## Searching among crystals of space group P-43m for a given minimum optical phonon frequency

Our goal is a crystal with a minimum optical phonon frequency of 418.4 cm⁻¹, within 20.0 cm⁻¹, among 12 crystals of space group P-43m. With PET-OMAD-S in UPET, we calculate one candidate at a time until we find one. For every candidate the mean nearest-neighbour distance is known from earlier calculations, and the table below summarises these values.

| candidate | mean nearest-neighbour distance (Å) |
|---|---|
| AlGa3P4 | 2.36 |
| Na2Cd3Te4 | 2.89 |
| Si3C5 | 1.73 |
| B4PN3 | 1.66 |
| GaB3P4 | 2.04 |
| Cs4TiSe4 | 2.92 |
| TaCu3Te4 | 2.59 |
| Na2Mg3Te4 | 2.87 |
| AlGa3Bi4 | 2.74 |
| TaCu3Se4 | 2.43 |
| Sn3C5 | 1.83 |
| SiSn3C4 | 2.02 |

Among crystals of space group P-43m, earlier results show that the minimum optical phonon frequency is mostly lower when the mean nearest-neighbour distance is larger, which gives us a sensible order in which to test the candidates. We start with Sn3C5, whose minimum optical phonon frequency comes out as 157.6 cm⁻¹. That falls short of the target, so we move to B4PN3, which has a smaller mean nearest-neighbour distance of 1.66 Å. The calculation gives 467.5 cm⁻¹. A straight line through the last two results puts the target at a mean nearest-neighbour distance of about 1.69 Å. Of the candidates left, Si3C5 is closest, at 1.73 Å. It gives 421.8 cm⁻¹. This is the crystal we wanted, found after three runs.